We seek, among 8 crystals of space group I4/m, a crystal with a band gap of 0.955 eV to within 0.100 eV. Each candidate is calculated in turn with PBE, using GPAW 26.7.0. Previous calculations have already established the formation energy of the candidates, and these values are listed here.

| candidate | formation energy (eV/atom) |
|---|---|
| Ca2ZrSnO6 | -2.723 |
| Sr2ZrHfO6 | -3.308 |
| Sr2HfSnO6 | -2.773 |
| Mg2HfSnO6 | -2.273 |
| WTeO6 | -1.449 |
| Sr2PdIrO6 | -1.508 |
| TiSnPb2O6 | -1.808 |
| Ca2HfSnO6 | -2.731 |

Earlier results for crystals of space group I4/m show that those with a higher formation energy mostly have a smaller band gap. This guides the choice among the candidates.

We begin with Ca2ZrSnO6, for which the calculation gives 4.065 eV. Being too high, this points towards a higher formation energy. The candidate WTeO6, with a formation energy of -1.449 eV/atom, gives 0.966 eV. This meets the target 0.955 eV within the tolerance, and the search among the crystals concludes after two runs.